For TiSiN2O (Cc), we search for the biaxial strain in the (010) plane that brings the minimum direct gap to 2.372 eV, accepting any result within 0.009 eV. All runs use PBEsol in GPAW. Runs are available at -1.2, 0, +1.2 and +2.4 % and at no other settings.

Starting at 0 %, we get a result of 2.512 eV. The result is higher than wanted. Which way to move is not yet known from one run, so the next calculation is at +1.2 %. It gives 2.450 eV.

From the last two results, a linear estimate places the target at roughly +2.7 %. The run at +2.4 %, the nearest available setting, yields 2.377 eV. That is within the tolerance, and the search stops here, after three runs in total.

Each of the runs above appears in the table below, in the order it was made.

```
strain (%)	minimum direct gap (eV)
0	2.512
1.2	2.450
2.4	2.377
```